The question here is which strain along [001] under uniaxial stress sets the band gap of SrTiO3 (Amm2) to 4.00 eV, within 0.04 eV, and we answer it with G0W0@LDA calculations in ABINIT. For the structures, we rely on a prior relaxation with PBE. Calculations are possible at -3, -1.5, 0, +1.5 and +3 % and at no intermediate or further settings.

At -3 %, the first run yields 3.27 eV. A first result below the target at the outermost setting leaves only one direction open. The search therefore turns to 0 % and finds 3.67 eV.

A straight line through the two latest results crosses the target near +2.5 %. We therefore calculate at +3 %, the nearest setting, and get 4.01 eV. With this value inside the tolerance, no further run is needed.